We search 8 crystals that contain cadmium for one with a band gap of 0.650 eV, within 0.040 eV. One candidate at a time is calculated with PBEsol in GPAW 26.7.0. The structures used here are not relaxed with the same method. They were relaxed earlier with PBE. Below, the candidates are listed together with their mean atomic mass, which is known beforehand.

| candidate | structure | mean atomic mass (u) |
|---|---|---|
| Zn3Cd3P4 | P-42m | 65.73 |
| Cd3Cu3P4 | P-42m | 65.18 |
| CaZnCd2O4 | P1 | 49.28 |
| Cd2TeS | P-4m2 | 96.12 |
| MgCdGe2O6 | R3 | 37.80 |
| CdPd5As | P4/mmm | 102.78 |
| ZnCdTeSe | R3m | 96.09 |
| Al4CdSnO8 | F-43m | 33.36 |

Among crystals that contain cadmium, a higher mean atomic mass mostly goes with a smaller band gap, as earlier results show. We use this to choose among the candidates.

1. Starting with CdPd5As, we obtain 0.000 eV.
2. Too low. Following the rule of thumb, we pick Zn3Cd3P4, with a lower mean atomic mass of 65.73 u. The result is 0.000 eV.
3. This is too low, so the next candidate should have a lower mean atomic mass. We take MgCdGe2O6, whose mean atomic mass is 37.80 u. It gives 2.131 eV.
4. From the last two results, a straight line points to a mean atomic mass near 57.21 u. CaZnCd2O4 is nearest among those left, with 49.28 u, and gives 0.656 eV.

No further crystals need to be checked, because this result is within the tolerance. This crystal is the one that was looked for.